Using PBEsol in the unnamed plane-wave code, we look for the share of Hf replaced by Ti that brings the lattice parameter b of HfSe2 (P2_1/c) to 6.644 Å, with a tolerance of 0.020 Å. The available settings are limited to 0, 25, 50, 75 and 100 %.

At 75 %, the first calculation yields 6.336 Å. Too low so far. To see which way the value moves, we make a second run at 50 %, which gives 6.462 Å. From a straight line through the previous two runs, the estimate is about 14 %. The next run is at 25 %, as near to it as we can get, giving 6.571 Å. A linear estimate from the last two runs points to about 8 %. The nearest setting we can use is 0 %, and it gives 6.649 Å. This lies within the tolerance around the target of 6.644 Å, and the search stops after four runs.